## Searching crystals of space group Cm for a given volume per atom

I ask which of 13 crystals of space group Cm has a volume per atom of 13.1 Å³, within 0.7 Å³, and calculate the volume per atom for one candidate at a time with PBEsol in VASP 6.6.1.

Known beforehand is the mean atomic mass of each candidate. It is listed here.

| candidate | mean atomic mass (u) |
|---|---|
| LaY3O6 | 50.16 |
| Al5CoPt | 55.56 |
| MgZnCd3O5 | 50.69 |
| Zn2CdHg3Te6 | 134.21 |
| HfIn4Si2GeO14 | 45.03 |
| Ga2In4Sb3P3 | 88.08 |
| AlIn4SbAs4 | 90.77 |
| B3AsP2 | 28.22 |
| Al3InCd2O8 | 39.18 |
| Sc4Al3GaIn2N10 | 35.01 |
| Al3Ga3Bi2N4 | 63.68 |
| Ta2Nb4O15 | 46.36 |
| Al3Ga2As2P3 | 46.32 |

Among crystals of space group Cm, a higher mean atomic mass has mostly gone with a larger volume per atom in earlier results. I let this guide which candidate to try.

I start with B3AsP2 and obtain 12.2 Å³. The result stays under the target, so the next candidate should have a higher mean atomic mass. For Sc4Al3GaIn2N10, with 35.01 u, I get 10.4 Å³. With Sc4Al3GaIn2N10 the value moved the wrong way, which shows that mean atomic mass is not the only factor. I carry on. To bring the value up I take HfIn4Si2GeO14, whose mean atomic mass of 45.03 u is higher. It yields 13.0 Å³. The search is complete after three runs, since this is the crystal sought.